We look for the biaxial strain in the (0001) plane that gives CsBa2AsBr2 (P-6m2) a volume per atom of 43.52 Å³, within 0.09 Å³. Each run is a PBE calculation in VASP 6.6.1. The available settings are -1.5, -0.75, 0, +0.75 and +1.5 %. No other values can be used.

We start at 0 %. The result is 42.57 Å³.

So far the result is too low. We use a known fact here: stretching a crystal usually gives it more volume. This points to +1.5 %, which gives 43.53 Å³.

This is close enough to 43.52 Å³. We stop after two runs.